At which strain along [0001] under uniaxial stress does the volume per atom of AlN (wurtzite) come to 10.425 Å³, within 0.006 Å³? This is determined here by calculations with SevenNet-l3i5+D3(BJ), carried out in SevenNet. Runs can be performed at -0.5, 0, +0.5 and +1 %, and at no settings in between.

The first run, at 0 %, gives 10.407 Å³.
At this point the result is too low. It is known that stretching a crystal usually gives it more volume. This points the search toward +0.5 %, where the value is 10.437 Å³.
Both neighbouring settings, 0 % and +0.5 %, miss the tolerance, although the target of 10.425 Å³ lies between their results. The search therefore reports +0.5 % as the closest, with 10.437 Å³. Interpolating linearly between the two results gives an estimate of about +0.30 %.